The minimum direct gap of SiGe (zinc blende) was to be brought to 2.15 eV, within 0.06 eV, by choice of the thickness of a hydrogen-capped film with (110) faces. The runs used LDA in GPAW 26.7.0. These calculations used structures relaxed previously with PBEsol. The set of settings was fixed in advance at 3.9, 5.9, 7.8 and 9.8 Å, so runs could be made at these values only.

The search began at 5.9 Å, which gave 1.54 eV. The value was too low. With only one run, the direction was unknown, so a second run followed at 9.8 Å, giving 1.08 eV. The last step had gone the wrong way, so the next run was made on the other side, at 3.9 Å. It gave 2.18 eV. That met the target of 2.15 eV within the tolerance, so the search stopped.

The runs were made in the following order.

| thickness (Å) | minimum direct gap (eV) |
|---|---|
| 5.9 | 1.54 |
| 9.8 | 1.08 |
| 3.9 | 2.18 |